Using SIESTA with LDA, the band gap was computed candidate by candidate to find which of 15 crystals of four elements comes to 1.412 eV within 0.090 eV. Structural relaxation had been carried out separately with HSE06, prior to the calculations reported here.

The mean atomic mass is already known for every candidate and is listed below.

| candidate | structure | mean atomic mass (u) |
|---|---|---|
| Li2AlGaSe4 | I-4 | 53 |
| MgGa2SiAs4 | I-4 | 61 |
| Sc2CuAgS4 | I-4 | 49 |
| Ba2ZrGeO6 | P4/mmm | 53 |
| MgGa2SiAs4 | Ama2 | 61 |
| Ca8Bi3AsO2 | Amm2 | 75 |
| AlCdNO | Pmc2_1 | 42 |
| YCu3Bi2O6 | C2/m | 66 |
| MgAl4As4Se | R3m | 51 |
| Mg2AlAgS4 | I-4 | 39 |
| NbAg3Te3Se | Ima2 | 110 |
| SrCu2SiS4 | I-42m | 46 |
| MgSnSbP | I2_12_12_1 | 74 |
| AlCdAgTe3 | Cm | 105 |
| MgAlNO | Pmc2_1 | 20 |

Among crystals of four elements, a higher mean atomic mass has mostly gone with a smaller band gap in earlier results, and the choice of candidates follows this trend.

Calculation starts with Mg2AlAgS4, which gives 2.274 eV. Too high. A crystal with a higher mean atomic mass is chosen, MgGa2SiAs4 (I-4) (61 u), and gives 0.426 eV. A straight line through the last two results puts the target at a mean atomic mass of about 49 u. Of the remaining candidates, Sc2CuAgS4 comes nearest (49 u) and gives 1.366 eV. Because this result lies within the tolerance, this crystal is the one sought, identified after three runs.